Which of the films that contain indium has the wanted surface energy

Which of 15 films that contain indium has a surface energy of 1.007 J/m², within 0.050 J/m²? The surface energy is calculated with SevenNet-l3i5 in SevenNet, one candidate at a time. The mean nearest-neighbour distance of every candidate is known from previous calculations. Here they are.

```
candidate          crystal structure    film  mean nearest-neighbour distance (Å)
Ga2InAs3(010)                   Imm2  12.5 Å                                2.499
Al2GaInN4(100)                   I-4  11.5 Å                                1.896
GaIn2As3(100)                   Imm2   6.3 Å                                2.546
AlInSbN(11-20)                  P3m1   5.8 Å                                2.115
ScGa2InO6(10-10)               P-3m1   5.7 Å                                1.961
In2O3(0001)                     R-3c   4.9 Å                                2.051
AlGaIn2As4(010)                   Cm   4.2 Å                                2.498
Sc6In2O(111)                   Fm-3m  10.3 Å                                2.423
Ga4InAs5(100)                   Imm2   4.1 Å                                2.444
Al2In3Sb3As2(100)               Imm2   4.4 Å                                2.649
LuInO3(10-11)                    R-3   9.2 Å                                2.110
AlInTeC(11-20)                   R3m   7.2 Å                                2.223
InAuAsCl(100)                 Pmn2_1   8.1 Å                                2.523
GaIn4As5(11-20)                  R3m   8.5 Å                                2.609
InTlP2(11-20)                    R3m   6.4 Å                                2.580
```

Earlier results for films that contain indium show a pattern. Those with a larger mean nearest-neighbour distance mostly have a lower surface energy. That helps steer the search. Starting with AlGaIn2As4(010), we get 0.427 J/m². The result is too low. The next pick is AlInSbN(11-20), with a smaller mean nearest-neighbour distance of 2.115 Å. It returns 0.325 J/m². Against expectation, the result for AlInSbN(11-20) drifts away from the target. So the mean nearest-neighbour distance is only part of the picture. The search carries on. Since the value is below the target, Al2GaInN4(100) is chosen next for its smaller mean nearest-neighbour distance of 1.896 Å. It yields 2.377 J/m². The last two results define a straight line. It reaches the target at a mean nearest-neighbour distance of roughly 2.042 Å. In2O3(0001), at 2.051 Å, is the nearest candidate left, and it gives 1.038 J/m². This crystal is the one the search was looking for.